The question is which of 11 point defects in crystals that contain aluminium has a substitution energy of 1.616 eV, within 0.200 eV. The substitution energy is calculated for one candidate at a time with r2SCAN+D3(BJ) in the unnamed code.

From earlier calculations, the distance to the site's neighbours of the candidates is as follows.

| candidate | crystal structure | defect | mean distance to neighbours (Å) |
|---|---|---|---|
| Al4CuPt | R-3m | Ge-doped, cell of 24 atoms | 2.5063 |
| MgAl2O4 | Cmcm | Se-doped, cell of 70 atoms | 2.2563 |
| Al2In2Sb3As | Pm | Ge-doped, cell of 32 atoms | 2.5390 |
| AlMoB | Cmcm | Cl-doped, cell of 30 atoms | 2.1608 |
| Al2GaTe3 | C2/m | Cd-doped, cell of 36 atoms | 2.8032 |
| La3AlO | Pm-3m | N-doped, cell of 40 atoms | 2.4886 |
| Al3Ru2 | I4/mmm | Cd-doped, cell of 45 atoms | 2.8035 |
| Al3Ga5Se8 | P3m1 | Cd-doped, cell of 64 atoms | 2.5994 |
| Al5As2P3 | I-4m2 | Zn-doped, cell of 50 atoms | 2.4235 |
| TiNbAl6 | C2/m | Ge-doped, cell of 24 atoms | 2.8075 |
| YSc3AlN5 | R3m | C-doped, cell of 30 atoms | 2.3344 |

In earlier results for point defects in crystals that contain aluminium, the distance to the site's neighbours and the substitution energy mostly move in opposite directions, a larger distance to the site's neighbours corresponding to a lower substitution energy. This trend directs the search.

Starting with Se-doped MgAl2O4, one obtains 8.337 eV.

Since the value is too high, the search moves to a larger distance to the site's neighbours and takes Ge-doped TiNbAl6 (2.8075 Å), which yields 0.132 eV.

The result falls short of the target. The next candidate is therefore Cd-doped Al2GaTe3, whose distance to the site's neighbours is smaller at 2.8032 Å. Its result is 0.757 eV.

Since the value is too low, the search moves to a smaller distance to the site's neighbours and takes Ge-doped Al2In2Sb3As (2.5390 Å), which yields 1.351 eV.

A linear estimate from the last two results puts the target near a distance to the site's neighbours of 2.4211 Å. The closest remaining candidate is Zn-doped Al5As2P3, with 2.4235 Å, which yields 1.653 eV.

This is the crystal that was looked for, and the search stops here.